Screening crystals that contain gallium by band gap

Which of 12 crystals that contain gallium has a band gap of 1.03 eV, within 0.10 eV? To find out, I calculated the band gap of the candidates one at a time with PBE in ABINIT. The structures were not relaxed in these calculations but had been relaxed with PBEsol before.

Below is the mean atomic mass of every candidate, which did not need to be calculated:

| candidate | structure | mean atomic mass (u) |
|---|---|---|
| GaInAs2 | P3m1 | 83.60 |
| Ga2Se3 | R-3c | 75.27 |
| AlGaInSb3 | P3m1 | 96.13 |
| Ga2AsP | Cm | 61.34 |
| ScGaN2 | R-3m | 35.67 |
| Ga2InB2P5 | I-4m2 | 43.08 |
| ScGaO3 | R3c | 32.54 |
| Al2Ga2CO4 | Cc | 29.94 |
| Ga3InAsP3 | P3m1 | 61.48 |
| Al3Ga3As2P4 | Cm | 46.99 |
| MgGaInO4 | R3m | 38.98 |
| Sc2GaN3 | I4/mmm | 33.61 |

Earlier results for crystals that contain gallium show that those with a higher mean atomic mass mostly have a smaller band gap. I used this to guide the choice of candidates.

Starting with Al3Ga3As2P4, I obtained a band gap of 1.37 eV. The result being too high, the next candidate was Ga2AsP, which has a higher mean atomic mass (61.34 u). It gave 0.98 eV. This is the crystal I was looking for, so the search ends here.